For Ca3SbN (Pm-3m), we search for the share of Ca replaced by Sr that brings the entropy at 298 K to 33.52 J/(K·mol of atoms), within 0.40 J/(K·mol of atoms). Each run uses PBEsol in Quantum ESPRESSO. Only the settings 0, 33.3, 66.7 and 100 % are available for a run, and the search stays within them.

The search begins at 100 %, which gives 39.16 J/(K·mol of atoms).

The search starts at the end of the available range, but the value there is too high. As a result, every remaining candidate lies on one side, and 33.3 % comes next. It yields 33.42 J/(K·mol of atoms).

This meets the target of 33.52 J/(K·mol of atoms) within the tolerance, after two runs in total.